# Tuning the density of LaLuY2O6 (Cm) through the biaxial strain in the (100) plane

This section searches for the biaxial strain in the (100) plane at which LaLuY2O6 (Cm) has a density of 6.643 g/cm³, within 0.007 g/cm³. The runs use PBE in VASP 6.6.1. The data set covers -0.75, 0, +0.75 and +1.5 % and no intermediate settings.

The first run, at -0.75 %, gives 6.781 g/cm³. So far the result is too high, and stretching a crystal usually lowers its density. This points to 0 % as the next setting. It gives 6.734 g/cm³.

By a linear estimate from the last two runs, the target lies at about +1.45 %. Running at +1.5 %, the nearest available setting, gives 6.645 g/cm³. That result is close enough to 6.643 g/cm³, and the search stops after three runs.

Each run mentioned so far is given below, in order of execution.

```
strain (%)  density (g/cm³)
-0.75                 6.781
0                     6.734
1.5                   6.645
```